This section determines the pressure for which SnSb2Te4 (R-3m) attains a mean nearest-neighbour distance of 3.0082 Å, to within 0.0040 Å, using r2SCAN+rVV10 calculations in VASP. Only the settings 0, 1.5, 3, 4.5 and 6 GPa are available for the runs.

The first calculation, at 0 GPa, gives 3.0624 Å. Pressure usually brings the atoms closer together, as is known from physics. With the current value too high, this fixes the side on which the next setting lies, and 1.5 GPa was therefore run. Its result was 3.0420 Å. A linear estimate from the last two points puts the target at roughly 4.0 GPa. The next run is therefore made at 4.5 GPa, the nearest available setting, and gives 3.0059 Å. This result lies close enough to the target, so no further runs are needed.